## Tuning the density of Cd3Te2Se (P-3m1) by pressure

At which pressure does the density of Cd3Te2Se (P-3m1) reach 7.777 g/cm³, within 0.020 g/cm³? Calculations with PBEsol in VASP answer this. The data set covers 0, 1.5, 3 and 4.5 GPa and no other settings.

We start at 0 GPa. This gives 7.301 g/cm³. The value so far is too low. Since pressure raises the density, the next run uses 1.5 GPa. It gives 7.473 g/cm³. A linear estimate from the last two runs gives about 4.2 GPa. We run at the nearest setting, 4.5 GPa, and get 7.779 g/cm³. This is close enough to 7.777 g/cm³. The search is complete.